For Si6Ge3Sn2C (Cm), we search for the biaxial strain in the (001) plane that brings the mean nearest-neighbour distance to 2.2867 Å, allowing a deviation of 0.0009 Å. All runs use PBE in VASP 6.6.1. Only the following settings are available for runs: -2.25, -1.5, -0.75 and 0 %.

We begin at 0 % and obtain 2.2997 Å. At this stage the value is too high. Physics helps with the next step: stretching a crystal usually moves its atoms apart. We therefore choose -0.75 %, which gives 2.2931 Å. The linear estimate from the last two runs is about -1.48 %. The nearest setting we can use is -1.5 %, and it yields 2.2873 Å. The value falls within the tolerance, so no further runs are needed. In all, the search took three runs.

The following table gathers each run mentioned above, arranged in the order in which it was made.

| strain (%) | mean nearest-neighbour distance (Å) |
|---|---|
| 0 | 2.2997 |
| -0.75 | 2.2931 |
| -1.5 | 2.2873 |